## Finding a prescribed elastic constant C33 within crystals of space group P-3m1 that contain lead

We look among 11 crystals of space group P-3m1 that contain lead for one with an elastic constant C33 of 106.19 GPa, within 2.00 GPa. The candidates are calculated one after the other with PET-MAD-S 1.6, using UPET 0.3.1. Each candidate's formation energy, known from earlier work of this kind, is given in the table that follows.

```
candidate  formation energy (eV/atom)
HgPb2S3                        -0.491
CdPb2S3                        -0.704
Mg2PbSe3                       -1.173
ZnPb2Se3                       -0.599
Pb3SeS2                        -0.697
YGe2Pb2                        -0.324
BaPb2As2                       -0.565
Cd2PbSe3                       -0.665
MgPb2S3                        -0.985
Cd2PbSe2S                      -0.675
CdPb2Se3                       -0.671
```

Earlier results for crystals of space group P-3m1 that contain lead show that those with a higher formation energy mostly have a lower elastic constant C33. This guides the choice of the next candidate.

The first candidate is CdPb2Se3, whose elastic constant C33 comes out as 77.48 GPa. That is too low, so the next candidate is a crystal with a lower formation energy: MgPb2S3, whose formation energy is -0.985 eV/atom. It gives 109.01 GPa. As the result lies above the target, the next choice is CdPb2S3, with a higher formation energy of -0.704 eV/atom. It gives 95.32 GPa. This brings the search to a close after three runs. The target was 106.19 GPa, and the results indicate that the wanted crystal should have a formation energy between -0.985 eV/atom and -0.704 eV/atom. Since no untried candidate lies between these values, nothing further is computed. The best approach came from MgPb2S3, at 109.01 GPa.